We are given 10 crystals that contain selenium and wish to find one whose minimum direct gap lies within 0.1 eV of 3.4 eV. The minimum direct gap is computed for a single candidate at a time, with r2SCAN+D3(BJ) in VASP 6.6.1. Before these calculations were made, each structure was relaxed using PBEsol.

The known mean atomic masses of the candidates are these.

| candidate | mean atomic mass (u) |
|---|---|
| Zn5Te3Se2 (R3m) | 87 |
| Zn3HgSe4 (Pm) | 89 |
| Cd3Se3O10 (P2_1) | 46 |
| MgSe (wurtzite) | 52 |
| BaSeS3 (P2_1/m) | 62 |
| ZnCdSeS (P3m1) | 72 |
| Mg2Pb3SeS4 (Imm2) | 88 |
| ZnCd5Se4S2 (P3m1) | 84 |
| Zn3CdSe4 (P3m1) | 78 |
| MgZnSe2 (Cm) | 62 |

For crystals that contain selenium, earlier results indicate that the minimum direct gap is mostly smaller where the mean atomic mass is higher. We let this steer the search. The search opens with Mg2Pb3SeS4, which gives 1.4 eV. The result is below the target. The next candidate should have a lower mean atomic mass, and MgSe, at 52 u, gives 3.3 eV. This is the crystal we were looking for, so the search ends here.